At which share of Na replaced by K does the band gap of NaMgSb (P4/nmm) come to 1.08 eV, within 0.02 eV? We answer this with calculations using PBEsol in VASP. Calculations were possible only at 0, 25, 75 and 100 %.

Starting with 75 %, we get 1.17 eV. This is too high, but a single point does not show the direction, so we make a second run at 0 %. The result is 1.00 eV. Drawing a straight line through the last two results, we expect the target at about 35 %. The nearest setting we can use is 25 %. It gives 1.08 eV. The result at 25 %, 1.08 eV, is close enough to 1.08 eV, and the search ends after three runs.

Below is the full list of runs from this part of the work, in chronological order.

```
share replaced (%)	band gap (eV)
75	1.17
0	1.00
25	1.08
```